The question was at which share of Hg replaced by Mg the formation energy of CdHg3Te3S (Pmm2) reaches -0.1948 eV/atom, within 0.0300 eV/atom. We answered it with PBE calculations in VASP. Runs were only possible at 0, 33.3, 66.7 and 100 %.

At 66.7 %, the first calculation gave -0.6327 eV/atom.

The value was below the target. Since the direction was not yet known, we tried 0 % next and got -0.2092 eV/atom. That result met the target of -0.1948 eV/atom, and no further runs were made.